Searching among crystals of four elements for a target volume per atom

Which of these 16 crystals of four elements has a volume per atom of 21.36 Å³, within 0.60 Å³? We calculate the volume per atom with PBE in VASP, one candidate at a time.

We do know one thing in advance: the mean atomic mass of each candidate, listed below.

```
candidate    structure  mean atomic mass (u)
Sc2GeSeS3         Imm2                  48.2
K2Sn2CS           P3m1                  59.9
LaGaPd2Sb         Pma2                 108.6
Zr4Fe4Si5P2     I4/mmm                  52.7
ZrTi2VO8          Cmm2                  30.5
ZrHf2Ti3H6          Pm                  49.8
Zn2Ga3InO8          Cm                  41.6
AlCuMo2O8           P2                  34.2
Zr3Ga3Ni2Pt      P-62c                  88.4
BaCaTi2O6         Pmm2                  36.9
ZrAl2PbO6        I-42m                  44.8
NaTa2HO6            R3                  48.2
Sr2HfPbO6         Amm2                  65.7
AlGaInSb3         Imm2                  96.1
Nd4Ho8Mn5Bi       Immm                 132.2
Cu3AuSO            R3m                  72.6
```

Among crystals of four elements, a higher mean atomic mass has mostly gone with a larger volume per atom in earlier results. This tells us where to look first.

1. Our first calculation is for Zn2Ga3InO8, with a result of 11.64 Å³.
2. That is too low, so we turn to a crystal with a higher mean atomic mass: Zr3Ga3Ni2Pt, with 88.4 u. It gives 16.58 Å³.
3. To bring the result up, we pick a crystal with a higher mean atomic mass, namely LaGaPd2Sb at 108.6 u. The calculation gives 21.62 Å³.

This crystal is the one we were looking for, since its result lies within the tolerance of the target.